Using revTPSS in VASP, we calculate the ionisation energy of 9 films with (001) faces one at a time until one reaches 5.25 eV, within 0.10 eV. The crystal structures had been relaxed beforehand with a different method, r2SCAN. We begin from the band gaps obtained in earlier calculations, shown for each candidate in the table that follows.

```
candidate     crystal structure    film  band gap (eV)
SrS(001)              rock salt  17.9 Å            2.5
CsClO4(001)               F-43m   8.1 Å            6.0
PtSbAs(001)               P2_13   6.2 Å            0.3
PbS(001)              rock salt  11.9 Å            1.5
PbF2(001)                  Pnma  11.5 Å            4.4
Al2O3(001)                 C2/m  10.9 Å            3.0
GeO2(001)                rutile   4.3 Å            0.9
CsAgCl2(001)               Cmcm  11.1 Å            2.9
NaIO4(001)               I4_1/a   5.9 Å            2.8
```

To decide which candidate to try, we rely on earlier results for films with (001) faces, in which those with a larger band gap mostly also have a higher ionisation energy. Beginning with NaIO4(001), we find an ionisation energy of 8.29 eV. Since the result is above the target, we turn to a crystal with a smaller band gap, namely GeO2(001) (0.9 eV). It gives 6.91 eV. The value is too high. A smaller band gap should help, so we take PtSbAs(001), whose band gap is 0.3 eV, and obtain 4.85 eV. After three runs, the search stops without finding the crystal it was meant to find. The rule behind the search and the values obtained so far place the wanted band gap between 0.3 eV and 0.9 eV, but no remaining candidate has a band gap in that range. Of the crystals computed, PtSbAs(001) came closest, with 4.85 eV.